Locating a crystal with a chosen density among crystals of space group P4/mmm

Which of 16 crystals of space group P4/mmm has a density of 11.04 g/cm³, within 0.30 g/cm³? We answer this by calculating one candidate at a time with revTPSS in VASP.

For every candidate, the mean atomic mass is known beforehand. It is given in the following table.

| candidate | mean atomic mass (u) |
|---|---|
| BaAl2SnO6 | 40.6 |
| KLaHf2O6 | 63.1 |
| TaWN2 | 98.2 |
| Ta3Al5 | 84.7 |
| Al2RhIr | 87.3 |
| ZrTiN2 | 41.8 |
| MoSiN2 | 38.0 |
| HfNbC2 | 73.9 |
| Mg2ZnPd | 55.1 |
| NiPd | 82.6 |
| Ge4TeSe2S | 76.0 |
| HfSn3O6 | 63.1 |
| KLaZr2O6 | 45.6 |
| TiGe2SnO6 | 40.8 |
| KLaTi2O6 | 37.0 |
| HfMoN2 | 75.6 |

Previous results for crystals of space group P4/mmm suggest a rule we can use here: a higher mean atomic mass mostly comes with a higher density. We pick candidates accordingly. The first calculation, for BaAl2SnO6, gives 6.28 g/cm³. We are below the target and go to a higher mean atomic mass: the calculation for HfNbC2, with a mean atomic mass of 73.9 u, yields 10.49 g/cm³. Joining the two latest results by a straight line, we expect the target near a mean atomic mass of 78.3 u. We take Ge4TeSe2S, whose mean atomic mass of 76.0 u is nearest, and obtain 5.59 g/cm³. Contrary to the rule of thumb, Ge4TeSe2S took us further from the target. The mean atomic mass evidently does not decide everything, and the search goes on. Since we are below the target, we move to a higher mean atomic mass. TaWN2, at 98.2 u, gives 15.62 g/cm³. A straight line through the last two results puts the target at a mean atomic mass of about 88.1 u. Of the remaining candidates, Al2RhIr (87.3 u) comes nearest. It gives 10.92 g/cm³. The search is complete: this is the crystal we were after, found after five runs.